Using VASP at the PBE level, we looked for a crystal among 11 crystals that contain boron whose c-axis Drude plasma energy is 5.203 eV, within 0.100 eV, one calculation at a time.

For each candidate, the volume per atom from earlier calculations is as follows:

```
candidate,structure,volume per atom (Å³)
ScB2,P6/mmm,10.068
CrB2,P6/mmm,7.667
TaB2,P6/mmm,9.236
Co3B,P-3m1,9.562
BaIr2B2,I4/mmm,17.933
LaRh2B2C,I4/mmm,13.078
BaZn2B2,I4/mmm,17.358
YNi2B2C,I4/mmm,10.894
LaPt2B2C,I4/mmm,13.623
TiTaB2,R-3m,11.877
YB2,P6/mmm,12.084
```

The choice is guided by earlier results for crystals that contain boron: in these, a larger volume per atom usually comes with a lower c-axis Drude plasma energy.

The first candidate is YNi2B2C, with a c-axis Drude plasma energy of 4.081 eV.

Below the target, hence a smaller volume per atom: TaB2, with 9.236 Å³, gives 9.277 eV.

From the last two runs, a linear estimate points to a volume per atom of about 10.536 Å³. ScB2, with 10.068 Å³, is closest among the rest and yields 5.291 eV.

This crystal matches the target of 5.203 eV, and the search stops.